Choice of biaxial strain in the (0001) plane for a target maximum zone-centre phonon frequency without LO shift in LiAlO2 (R-3m)

This entry determines, by rigid-ion Morse calculations in LAMMPS, the biaxial strain in the (0001) plane at which LiAlO2 (R-3m) attains a maximum zone-centre phonon frequency without LO shift of 849 cm⁻¹ within 1 cm⁻¹. For this question I am restricted to runs at -1, -0.5, 0, +0.5 and +1 %.

A first calculation at -0.5 % yields 854 cm⁻¹.
That is too high, and one run does not show which way to go, so I make a second run at 0 %. It gives 849 cm⁻¹.
This meets the target of 849 cm⁻¹ within the tolerance, so no further run is needed.